Calculations with MACE-MPA-0 in MACE 0.3.16 serve to find the biaxial strain in the (010) plane that brings the volume per atom of Y2SiGeO7 (Cm) to 14.070 Å³, to within 0.020 Å³. Calculations are available only at -1.5, -0.75, 0, +0.75 and +1.5 %, so the answer must be chosen from these settings.

In the first run, at -1.5 %, the value obtained is 13.791 Å³. It is known that stretching a crystal usually gives it more volume. The present value is too low, so the search moves to 0 % and obtains 13.976 Å³.

A linear estimate from the last two results puts the target at about +0.76 %, so the run is made at +0.75 %, the closest setting available, and gives 14.066 Å³. The result is within the tolerance, which ends the search after three runs.

The table below lists all runs described above, in the order in which they were performed.

```
strain (%)  volume per atom (Å³)
-1.5                      13.791
0                         13.976
0.75                      14.066
```